## Screening crystals that contain scandium for a wanted value of the electronic permittivity

The task is to find, among 12 crystals that contain scandium, one with an electronic permittivity of 5.969 ± 0.200. Candidates are calculated one after another with LDA in Quantum ESPRESSO 7.5. Structural relaxation was not part of these runs. It had been done before, with PBEsol.

The following values of band gap come from earlier calculations on the candidates.

```
candidate          band gap (eV)
ScAlInN3 (P3m1)            1.590
ScGaInN3 (P3m1)            1.466
ScGaN2 (P3m1)              2.192
ScAl3N4 (P3m1)             2.938
Sc3AlN4 (P-43m)            2.447
ScAl5N6 (C2/m)             2.537
ScB3N4 (P3m1)              1.435
YScInN3 (P3m1)             1.087
ScAl3N4 (Pm-3m)            1.951
ScBiO3 (P3m1)              1.367
ScN (zinc blende)          2.311
RbScO2 (R-3m)              3.204
```

For crystals that contain scandium, earlier results suggest that the band gap and the electronic permittivity mostly move in opposite directions. Candidates with a larger band gap are therefore expected to have a lower electronic permittivity.

ScB3N4 is calculated first, and its electronic permittivity is 7.158.

Because the last result exceeds the target, ScAl3N4 (Pm-3m) is taken next for its larger band gap of 1.951 eV. Its result is 6.622.

A straight line through the last two results puts the target at a band gap of about 2.580 eV. Of the remaining candidates, ScAl5N6 comes nearest (2.537 eV), and it gives 6.068.

This crystal is the one that was looked for, so the search ends here.